Target: a mean nearest-neighbour distance of 1.2917 Å for LiH2N (I-4), to within 0.0005 Å, by varying the biaxial strain in the (110) plane. Calculations were done with PBEsol in Quantum ESPRESSO. Only -4.5, -3, -1.5 and 0 % can be used as settings for the runs.

Starting at -3 %, we obtain 1.2887 Å.

The current value is too low. As stretching a crystal usually moves its atoms apart, -1.5 % is the sensible next step, and it gives 1.2920 Å.

That is within the tolerance of the target, so the search stops here.